For W2Mo2Se3S5 (single layer), we seek the strain along the line at right angles to a shortest lattice vector under uniaxial stress that yields a mean nearest-neighbour distance of 2.4378 Å to within 0.0004 Å, by means of PET-MAD-S 1.6+D3(BJ) calculations in UPET 0.3.1. No settings other than 0, +1.2, +2.4 and +3.6 % were included in the calculations.

A first run is performed at 0 % and gives 2.4310 Å.

The present value is too low. Because stretching a crystal usually moves its atoms apart, the appropriate next setting is +2.4 %, and this yields 2.4378 Å.

Agreement with 2.4378 Å is thus achieved within the tolerance, concluding the search after two runs.